**Crystals that contain boron: looking for a chosen density**

The question now is which of 12 crystals that contain boron has a density of 3.33 g/cm³, to within 0.20 g/cm³. I calculate the density with LDA in GPAW 26.7.0, one candidate at a time. For every candidate the mean atomic mass is known in advance, as the following table shows.

| candidate | structure | mean atomic mass (u) |
|---|---|---|
| BSbP2 | P-4m2 | 48.6 |
| Y6GaPbB2 | P4/mmm | 83.2 |
| InBAsN | P3m1 | 53.6 |
| ZrReB4 | P-6m2 | 53.4 |
| B3BiAs2 | P3m1 | 65.2 |
| CuBSe2 | P3m1 | 58.1 |
| TaGe2B | P3m1 | 84.3 |
| In3BN4 | P-43m | 51.4 |
| Al5BN6 | P3m1 | 19.1 |
| GaCu2BS4 | I-42m | 42.0 |
| RuB4 | Pnnm | 28.9 |
| GaB3AsN3 | Cm | 27.4 |

Within crystals that contain boron, earlier results point to a trend: the mean atomic mass and the density mostly increase together. I choose the next candidate with this in mind.

1. Starting with CuBSe2, I get 5.82 g/cm³.
2. Too high, then. I move to RuB4, whose mean atomic mass is lower at 28.9 u, and get 6.06 g/cm³.
3. The result for RuB4 moved away from the target, against the rule of thumb, so the mean atomic mass is not all that matters. I carry on with the search. Since the value lies above the target, I choose a crystal with a lower mean atomic mass. This is Al5BN6 (19.1 u), which gives 3.32 g/cm³.

That is within the tolerance, so this is the crystal I was looking for.